For NbVN2 (P-6m2), the biaxial strain in the (11-20) plane giving a Fermi velocity of 3.03 ×10⁵ m/s, with a tolerance of 0.02 ×10⁵ m/s, was searched for. The calculations were carried out at the PBE level using Quantum ESPRESSO 7.5. Runs are available at 0, +1, +2 and +3 % only.

The starting point was +3 %, for which 2.93 ×10⁵ m/s was found. A value below the target was obtained in the first run, which used a setting at one end of the range. The search is therefore continued on the one remaining side, with +1 %. The result is 3.06 ×10⁵ m/s. The runs at +1 % and +3 % lie on either side of the target. Accordingly, +2 % was tried next, yielding 2.98 ×10⁵ m/s. The search is ended without a suitable setting. For the neighbouring settings +1 % and +2 %, results on either side of 3.03 ×10⁵ m/s were obtained, and neither lies within the tolerance. The nearest result, 3.06 ×10⁵ m/s, was given by +1 %. Linear interpolation between the two places the target at about +1.4 %.

In the table below, each run described above is given in the order of execution.

```
strain (%),mean Fermi velocity (×10⁵ m/s)
3,2.93
1,3.06
2,2.98
```